This section determines, by SCAN calculations in VASP 6.6.1, the strain along a shortest lattice vector under uniaxial stress that brings the minimum direct gap of GeBi2Te4 (single layer) to 0.54 eV within 0.01 eV. Structures: relaxed with r2SCAN prior to these calculations. Only the settings -1, 0, +1 and +2 % can be computed.

Run 1: at 0 %, result 0.64 eV. Since the result lies above the target and one run fixes no direction, a further run is made at -1 %. It yields 0.65 eV.

Wrong direction. Next run at +1 %, on the opposite side: 0.60 eV. Right direction, insufficient step. Next run at +2 %: 0.54 eV. The result lies within the tolerance, so the search ends here.